The task is to find the strain along [010] under uniaxial stress at which HfGe3O8 (Immm) has a volume per atom of 10.63 Å³, to within 0.01 Å³. Calculations with PBE, run in CP2K, are used for this. The admissible settings are -1.5, -0.75, 0, +0.75 and +1.5 %, and no values between them are computed.

A first calculation at 0 % gives 10.67 Å³. The value so far is too high. Since stretching a crystal usually gives it more volume, the next setting is −0.75 %, which gives 10.61 Å³. Results for the neighbouring settings −0.75 % and 0 % enclose the target of 10.63 Å³, but no available setting lies within the tolerance. The best result is that of −0.75 %: 10.61 Å³. A linear estimate places the target at about −0.50 %.